## Adjustment of the volume per atom of Pb (fcc) by share of Pb replaced by Al

The following runs, performed with PBEsol in VASP 6.6.1, seek the share of Pb replaced by Al that brings the volume per atom of Pb (fcc) to 29.2 Å³, with a tolerance of 0.5 Å³. Calculations are available only at the following settings: 0, 25, 50, 75 and 100 %.

The initial setting is 0 %, and the corresponding result is 30.1 Å³. At the extreme setting used first, the value was too high. This leaves only the settings on one side to be tried. The run at 50 % gives 24.1 Å³. Since the target falls between the values obtained at 0 % and 50 %, an intermediate setting, 25 %, is tried next. The result is 27.6 Å³. Although the target of 29.2 Å³ lies between the results for 0 % and 25 %, two adjacent settings, neither result is within the tolerance, and no further setting remains. Of the two, 0 % is closer, with 30.1 Å³. A linear estimate places the target at about 9 %.

The runs described above are listed below in the order in which they were carried out.

\begin{tabular}{lr}
\hline
share replaced (\%) & volume per atom (Å³) \\
\hline
0 & 30.1 \\
50 & 24.1 \\
25 & 27.6 \\
\hline
\end{tabular}